## Tuning the strain normal to the plane of ZnS (zinc blende) by varying the biaxial strain in the (111) plane

Goal: the biaxial strain in the (111) plane at which ZnS (zinc blende) has a strain normal to the plane of -0.36 %, within 0.06 %. Calculations with r2SCAN in VASP 6.6.1. Settings other than -1, -0.5, +0.5 and +1 % cannot be run.

First run at -0.5 %: 0.31 %. Because a crystal that is stretched in a plane usually gets thinner across it and the current value is too high, +0.5 % is tried next. It gives -0.32 %. The target of -0.36 % is met within tolerance, so the search stops here.